Which of 10 crystals that contain platinum has a mean nearest-neighbour distance of 2.34 Å, within 0.01 Å? The mean nearest-neighbour distance is calculated with LDA in GPAW, one candidate at a time.

For all candidates, the mean atomic mass is known in advance:

```
candidate              mean atomic mass (u)
Pt3Sn (Cu3Au type)                      176
Lu3YPt4Sb4 (P-43m)                      157
MnPtSb (half-Heusler)                   124
NiPtRu2 (P-6m2)                         114
HfPtSi (half-Heusler)                   134
ZnPtSn2 (P-3m1)                         124
FePd3Pt4 (P-4m2)                        144
CoPtRu2Si8 (P2/m)                        57
ZnPt (P4/mmm)                           130
Pt3Si7 (Im-3m)                           78
```

Since earlier results for crystals that contain platinum mostly pair a higher mean atomic mass with a larger mean nearest-neighbour distance, the candidates are chosen accordingly.

The search begins with Lu3YPt4Sb4. Its mean nearest-neighbour distance is 2.77 Å. Above the target, the search moves to a lower mean atomic mass and takes CoPtRu2Si8 (57 u). This gives 2.34 Å. This crystal satisfies the tolerance and is the one looked for, and the search concludes after two runs.